## Search over share of Pb replaced by Sn for a target volume per atom of PbS (rock salt)

The target was a volume per atom of 25.976 Å³ for PbS (rock salt), with a tolerance of 0.080 Å³, and the setting to find was the share of Pb replaced by Sn. All runs used SevenNet-0 in SevenNet. The set of settings open to calculation was 0, 25, 50 and 75 %, and nothing else.

Starting at 0 %, I got 27.141 Å³. The result from the first run, made at an end setting, was too high. Because no setting existed past that end, the search could only continue in one direction, and 25 % gave 26.522 Å³. The last two runs, joined by a straight line, pointed to about 47 %. The closest setting I could use was 50 %, and it gave 25.961 Å³. That matched the target of 25.976 Å³ within the tolerance, so I stopped.